Which of 10 silicon-doped crystals that contain phosphorus has a maximum gap near the Fermi level of 0.41 eV, within 0.04 eV? I calculated the maximum gap near the Fermi level for one candidate at a time, using PBEsol in the unnamed plane-wave code.

Earlier calculations already give the distance to the site's neighbours of every candidate. They are listed below.

```
candidate    crystal structure                      defect  mean distance to neighbours (Å)
Li2PNO2                 Cmc2_1  Si-doped, cell of 36 atoms                           1.6780
Ga7SbAs3P3                Imm2  Si-doped, cell of 28 atoms                           2.3806
Ag5PS4Cl2                 Amm2  Si-doped, cell of 48 atoms                           2.1401
MgGeP2                   I-42d  Si-doped, cell of 40 atoms                           2.2513
Al4Ga4As3P5                 Cm  Si-doped, cell of 32 atoms                           2.3965
Al4SbP3                     Cm  Si-doped, cell of 32 atoms                           2.4082
AlGa2In3P6                P31m  Si-doped, cell of 36 atoms                           2.2810
AlGa5As3P3                  Cm  Si-doped, cell of 36 atoms                           2.3678
CdGeP2                   I-42d  Si-doped, cell of 40 atoms                           2.2615
Ga4In2As3P3                 P1  Si-doped, cell of 36 atoms                           2.3628
```

Earlier results for silicon-doped crystals that contain phosphorus show that those with a larger distance to the site's neighbours mostly have a smaller maximum gap near the Fermi level. I used this to choose the candidates.

1. The first candidate is Si-doped Li2PNO2, with a maximum gap near the Fermi level of 5.46 eV.
2. The result is above the target, so I took Si-doped Al4SbP3, with a larger distance to the site's neighbours of 2.4082 Å. It gives 0.40 eV.

This crystal is the one being sought, so the search ends after two runs.